To find a crystal with an effective electron mass of 1.97 mₑ within 0.06 mₑ among 15 crystals that contain calcium, candidates are calculated one after another with PBE in CP2K. Structural relaxation preceded these calculations and used r2SCAN. Values of the band gap, known from earlier calculations, are given for each candidate in the table below.

```json
[
  {"candidate": "Ca2ZrHfO6", "structure": "Fm-3m", "band gap (eV)": 3.5},
  {"candidate": "Ca2NbBiO6", "structure": "I4/m", "band gap (eV)": 2.0},
  {"candidate": "BaCaZr2O6", "structure": "Cmcm", "band gap (eV)": 3.5},
  {"candidate": "CaZrIn2O6", "structure": "R32", "band gap (eV)": 2.7},
  {"candidate": "SrCaZr2O6", "structure": "P4/mmm", "band gap (eV)": 3.3},
  {"candidate": "CaMg3Te8", "structure": "R-3", "band gap (eV)": 1.2},
  {"candidate": "CaCO3", "structure": "R-3c", "band gap (eV)": 5.1},
  {"candidate": "Ca2TiSnO6", "structure": "P4/mmm", "band gap (eV)": 1.8},
  {"candidate": "CaAl2C2", "structure": "P-3m1", "band gap (eV)": 0.8},
  {"candidate": "Ca2YNbO6", "structure": "Cc", "band gap (eV)": 3.4},
  {"candidate": "Ca5ZnO6", "structure": "P-6m2", "band gap (eV)": 2.4},
  {"candidate": "CaCdC2O6", "structure": "P2_1/c", "band gap (eV)": 3.9},
  {"candidate": "BaCaTi2O6", "structure": "Amm2", "band gap (eV)": 2.0},
  {"candidate": "Ca4Nb2O9", "structure": "P-3m1", "band gap (eV)": 3.0},
  {"candidate": "CaHf2O5", "structure": "Cmcm", "band gap (eV)": 4.9}
]
```

For crystals that contain calcium, earlier results link a larger band gap with a larger effective electron mass in most cases, which indicates where to look next. First, Ca4Nb2O9 is calculated, giving an effective electron mass of 0.81 mₑ. This is too low, so a crystal with a larger band gap is next: CaHf2O5, with 4.9 eV. It gives 1.91 mₑ. This is the crystal sought, and the search ends.